Searching sheets that contain phosphorus for a chosen minimum direct gap

Let's find which of 11 sheets that contain phosphorus reaches a minimum direct gap of 1.43 eV, within 0.07 eV. The minimum direct gap of each candidate comes from PBE+D3(BJ) in VASP, one at a time.

Earlier calculations give us the mean nearest-neighbour distance for each candidate. They are collected here:

```json
[
  {"candidate": "AgBiP2Se6", "form": "3 layers", "mean nearest-neighbour distance (Å)": 2.337},
  {"candidate": "GaSb2AsP2", "form": "single layer", "mean nearest-neighbour distance (Å)": 2.476},
  {"candidate": "Cd2SbPS6", "form": "2 layers", "mean nearest-neighbour distance (Å)": 2.301},
  {"candidate": "P2S3", "form": "2 layers", "mean nearest-neighbour distance (Å)": 2.136},
  {"candidate": "AsPTeSe2", "form": "2 layers", "mean nearest-neighbour distance (Å)": 2.512},
  {"candidate": "ZnPS3", "form": "2 layers", "mean nearest-neighbour distance (Å)": 2.137},
  {"candidate": "Zn2PI", "form": "turned 180°, I over I", "mean nearest-neighbour distance (Å)": 2.407},
  {"candidate": "Ti2AsPCl2", "form": "2 layers", "mean nearest-neighbour distance (Å)": 2.451},
  {"candidate": "GaAsP2", "form": "single layer", "mean nearest-neighbour distance (Å)": 2.332},
  {"candidate": "SbP", "form": "single layer", "mean nearest-neighbour distance (Å)": 2.458},
  {"candidate": "TiPI", "form": "single layer", "mean nearest-neighbour distance (Å)": 2.566}
]
```

So for sheets that contain phosphorus, the earlier results suggest a rule: when the mean nearest-neighbour distance is larger, the minimum direct gap is mostly smaller. We use that to pick candidates.

1. So we try GaAsP2 first, and the minimum direct gap is 0.31 eV.
2. The value is below the target, so we move to P2S3, with its smaller mean nearest-neighbour distance of 2.136 Å. It gives 2.02 eV.
3. We're over the target, so the next candidate should have a larger mean nearest-neighbour distance. Cd2SbPS6 has 2.301 Å, and it comes out at 1.39 eV.

That is within the tolerance, so this crystal is the one we were looking for, found after three runs.